At what strain along [100] under uniaxial stress is the volume per atom of Mn2FeSnC (P4/mmm) equal to 12.07 Å³, within 0.01 Å³? CHGNet 0.3.0 calculations in the chgnet package give the answer. Calculations can be done at -1.5, 0, +1.5 and +3 % and at no other setting.

A run at 0 % yields 11.86 Å³. The value so far is too low. Since stretching a crystal usually gives it more volume, the next setting is +3 %. It gives 12.07 Å³. Close enough to the target. Search finished after two runs.